# Effect of share of P replaced by As on the volume per atom of Be2SiGeP4 (I-4)

This section determines, by PBEsol calculations in GPAW, the share of P replaced by As for which the volume per atom of Be2SiGeP4 (I-4) is 19.256 Å³, within 0.100 Å³. Results may be obtained at 0, 25, 50, 75 and 100 %, but not at intermediate or other settings.

The initial run is made at 25 % and gives 17.522 Å³. Since the value is too low and its dependence on the setting is not yet known, a further run is made at 0 %. It gives 16.976 Å³. The last step went the wrong way, so the next run is made on the other side, at 50 %. It gives 18.086 Å³. The change was in the right direction but insufficient. Continuing to 100 % gives 19.293 Å³. This satisfies the tolerance. In total the search comprised four runs.